At which share of Ga replaced by Ge does the lattice parameter a of GaAs (zinc blende) reach 5.6852 Å, within 0.0020 Å? We answered this with calculations using r2SCAN in VASP. The available runs are restricted to 0, 3.7, 6.25 and 12.5 %, and intermediate settings were not computed.

At 6.25 %, the starting point, the result is 5.6912 Å.

Since the value is too high and one run cannot tell which way to go, we checked 0 % as well and found 5.6695 Å.

By a linear estimate from the last two results the target lies near 4.5 %, so the next run was at 3.7 %, the closest available, giving 5.6845 Å.

The result falls within the tolerance, so no further runs are needed. In total the search took three runs.